At which biaxial strain in its plane does the mean nearest-neighbour distance of TiSeS (single layer) reach 2.462 Å, within 0.001 Å? PBEsol calculations in SIESTA 5.4.2 are used to find out. No settings other than 0, +1, +2 and +3 % can be run.

A first calculation at +3 % returns 2.476 Å. The current value is too high. It is known that stretching a crystal usually moves its atoms apart. Accordingly, +2 % comes next and yields 2.469 Å.

A straight line through the two latest results crosses the target at roughly +1.0 %. With +1 % as the nearest available setting, the run gives 2.462 Å. This is within the tolerance, so the search ends after three runs.

For reference, the full sequence of runs is tabulated below.

```
strain (%)  mean nearest-neighbour distance (Å)
3                                         2.476
2                                         2.469
1                                         2.462
```